The task is to find which of 9 crystals that contain ruthenium has a mean nearest-neighbour distance of 2.4347 Å, within 0.0300 Å. The mean nearest-neighbour distance is calculated for one candidate at a time with SevenNet-l3i5 in SevenNet 0.13.0.

The candidates and their known mean atomic mass are listed below.

| candidate | structure | mean atomic mass (u) |
|---|---|---|
| BaRu2PbO6 | P4/mmm | 64.3 |
| SrCaRu2O6 | P4/mmm | 42.6 |
| RuW | R-3m | 142.5 |
| Ru2SiGe | P2_1 | 75.7 |
| Hf2TiRuO8 | P2 | 52.8 |
| Sc2TaNbFe2Ru2 | P4mm | 84.7 |
| RuO2 | rutile | 44.4 |
| CoPdRu2Si8 | R3m | 49.3 |
| TiNb2RuO8 | P2/m | 38.6 |

The selection relies on a trend seen in earlier results for crystals that contain ruthenium: a higher mean atomic mass mostly accompanies a larger mean nearest-neighbour distance. BaRu2PbO6 is calculated first. Its mean nearest-neighbour distance is 2.1704 Å. This is below the target, so a crystal with a higher mean atomic mass is taken next: Sc2TaNbFe2Ru2, with a mean atomic mass of 84.7 u. It gives 2.6728 Å. The last two results, taken on a straight line, reach the target at a mean atomic mass of approximately 75.0 u. The candidate closest to this value is Ru2SiGe (75.7 u), for which the result is 2.4186 Å. This meets the target within the tolerance, and the crystal sought is thus identified.